Selecting from crystals with the Heusler structure that contain nickel by lattice parameter a

The question is this. Which of 10 crystals with the Heusler structure that contain nickel has a lattice parameter a of 5.816 Å, within 0.020 Å? The lattice parameter a is calculated for one candidate at a time, with PBEsol in Quantum ESPRESSO. We already know the mean atomic mass of all candidates. It is listed below.

\begin{tabular}{lr}
\hline
candidate & mean atomic mass (u) \\
\hline
ScNi2Sn & 70 \\
Ni2AuSn & 108 \\
Ni2CuSn & 75 \\
TiGaNi2 & 59 \\
InNi2Sn & 88 \\
Ni2ReSi & 83 \\
Ni2AgGe & 74 \\
HfNi2Sb & 104 \\
TiAlNi2 & 48 \\
MnNi2Ge & 61 \\
\hline
\end{tabular}

Earlier results suggest a rule that holds for crystals with the Heusler structure that contain nickel. Where the mean atomic mass is higher, the lattice parameter a is mostly larger as well. We follow this rule in choosing candidates. A first calculation, for ScNi2Sn, gives a lattice parameter a of 6.173 Å. Too high. We move to a lower mean atomic mass and select TiAlNi2, with 48 u. There the value is 5.826 Å. The result matches the target of 5.816 Å. This crystal is the one sought.